At which pressure does the change in volume per atom of ZnTe (zinc blende) reach -1.673 %, within 0.200 %? You answer this with bond-order calculations in LAMMPS. Only the settings 1, 2, 3 and 4 GPa are available for runs.

Run one uses 3 GPa and returns -4.366 %. The value is below the target. A single run gives no direction, so you try 4 GPa next and get -5.587 %. The last two runs, joined by a straight line, suggest about 0.8 GPa. The closest available choice is 1 GPa, and it yields -1.611 %. The value is within the tolerance, and the search ends after three runs.